### Choosing the strain along [001] under uniaxial stress at which CsAu (CsCl type) attains a required mean nearest-neighbour distance

This section looks for the strain along [001] under uniaxial stress at which the mean nearest-neighbour distance of CsAu (CsCl type) comes to 3.7434 Å (to within 0.0010 Å). The calculations use PBE+D4 in CP2K. The choice of settings is limited to -2.4, -1.2, 0, +1.2 and +2.4 %, and no further values can be calculated.

At 0 %, the starting point, the result is 3.7362 Å. The current value is too low. It is known that stretching a crystal usually moves its atoms apart, so the appropriate next step is +1.2 %, for which the value is 3.7434 Å. The value lies inside the tolerance, so the search finishes with two runs.